### Screening crystals of space group P4/mmm that contain copper for a target Young's modulus

This search looks for a crystal with a Young's modulus of 164.31 GPa, within 3.00 GPa, among 9 crystals of space group P4/mmm that contain copper. Each candidate is calculated separately with EAM as implemented in LAMMPS 22 Jul 2025. Values of volume per atom for the candidates, as obtained in earlier calculations, are collected below.

| candidate | volume per atom (Å³) |
|---|---|
| TaAl6Cu | 16.020 |
| CoCuAg2 | 14.580 |
| CuPt2W | 14.727 |
| Co7Cu | 11.242 |
| Ti4NiCu5 | 14.130 |
| NiCu6Pt | 11.634 |
| CoCu9Pt2 | 11.703 |
| Al6CuAg | 16.128 |
| Al9CuAg2 | 16.320 |

The selection relies on a trend seen in earlier results for crystals of space group P4/mmm that contain copper: a larger volume per atom mostly accompanies a lower Young's modulus.

The first calculation, for Ti4NiCu5, gives 91.13 GPa.

The result is too low. The next candidate therefore has a smaller volume per atom: Co7Cu, at 11.242 Å³, which gives 162.48 GPa.

With this result the target of 164.31 GPa is met within the tolerance, and the search among the crystals ends here.